**Setting the lattice parameter a of Ni7Si2Ge2 (P3m1) by varying the pressure**

Which pressure gives Ni7Si2Ge2 (P3m1) a lattice parameter a of 3.864 Å, allowing 0.002 Å? The answer comes from calculations with PBEsol, run in VASP. Runs can only be done at 0, 2, 4, 6 and 8 GPa. Nothing in between is available.

At 2 GPa, the first calculation yields 3.874 Å. We know that pressure usually shortens the lattice parameters. With the value so far too high, the next setting to try is 6 GPa. It gives 3.852 Å. The linear estimate from the last two runs puts the target near 3.8 GPa. We run at 4 GPa, the closest setting, and obtain 3.863 Å. This meets the tolerance, which ends the search after three runs.

Each run described in this section is given in the table, ordered by when it was made.

```
pressure (GPa)  a (Å)
2               3.874
6               3.852
4               3.863
```